The task is to find, among 8 crystals of space group Cmmm that contain chlorine, one with a mean nearest-neighbour distance within 0.01 Å of 2.94 Å. Each candidate requires a separate rev-vdW-DF2 calculation in CP2K 2026.2.

The mean atomic mass of each candidate is already known and is listed below.

| candidate | mean atomic mass (u) |
|---|---|
| CaBrCl | 51.81 |
| Cs2Ca2BrCl5 | 60.31 |
| SrBrCl | 67.66 |
| Rb2Ca2BrCl5 | 50.82 |
| K2Ca2BrCl5 | 41.55 |
| GaCuCl4 | 45.84 |
| PbBrCl | 107.52 |
| SnBrCl | 78.02 |

Among crystals of space group Cmmm that contain chlorine, a higher mean atomic mass has in earlier results mostly gone with a larger mean nearest-neighbour distance. The choice of candidates follows this rule.

1. Calculation begins with CaBrCl, which gives 2.78 Å.
2. Since the value lies below the target, SrBrCl is chosen for its higher mean atomic mass of 67.66 u. It yields 2.94 Å.

This crystal is the one sought, and the search ends after two runs.